Which of 12 crystals that contain arsenic has a band gap of 1.84 eV, within 0.08 eV? We calculate the band gap one candidate at a time with HSE06 in VASP.

Below, each candidate is listed with its volume per atom from earlier calculations.

```
candidate  structure  volume per atom (Å³)
Ga2BAs3         P3m1                  19.7
GaAs       rock salt                  18.9
GaAlAs2        P-4m2                  22.8
AlAs        wurtzite                  22.9
Al2InAs3        Imm2                  24.6
GaAs          P4/mmm                  19.6
Ga2AsP        P4/mmm                  17.9
Ga3SbAs2        Imm2                  24.7
GaAl3As4        Amm2                  22.9
GaAlAs2       P4/mmm                  18.6
Al7InAs8       F-43m                  23.5
GaAl3As4        Pmm2                  22.9
```

Earlier results for crystals that contain arsenic show that those with a larger volume per atom mostly have a larger band gap. This guides the choice of candidates.

First up is GaAlAs2 (P4/mmm): 0.00 eV. The value lies below the target. Next is Al7InAs8, whose volume per atom of 23.5 Å³ is larger, and it gives 2.10 eV. With the result too high, we turn to GaAlAs2 (P-4m2), which has a smaller volume per atom (22.8 Å³). Result: 1.87 eV. With this result, the crystal that was looked for is found after three runs.